Among 9 crystals of space group I4/mmm, we seek one whose mean nearest-neighbour distance is 2.6193 Å, to within 0.0200 Å. Runs in VASP 6.6.1 with PBE give the mean nearest-neighbour distance candidate by candidate. The mean atomic mass of each candidate, known beforehand, appears below.

| candidate | mean atomic mass (u) |
|---|---|
| ZnPb2S3 | 95.99 |
| BaCaAs | 84.11 |
| NbV2Mo2C5 | 44.67 |
| Mn3Ga | 58.63 |
| Sc2Ga2P3N | 42.04 |
| Na2PdH2 | 30.88 |
| ScCu2 | 57.35 |
| Sr2FeOsO6 | 51.73 |
| NiCu2Ag | 73.41 |

Earlier results for crystals of space group I4/mmm show a trend: the mean atomic masses and mean nearest-neighbour distances mostly rise together. This trend steers the choice of the next candidate.

The candidate BaCaAs goes first and gives 3.0653 Å. That is too high, so the next candidate has a lower mean atomic mass: Mn3Ga, at 58.63 u. It gives 2.5897 Å. The result stays under the target. The next candidate, NiCu2Ag, has a higher mean atomic mass (73.41 u) and gives 2.6289 Å. The result for NiCu2Ag comes out at 2.6289 Å, close enough to 2.6193 Å, and ends the search.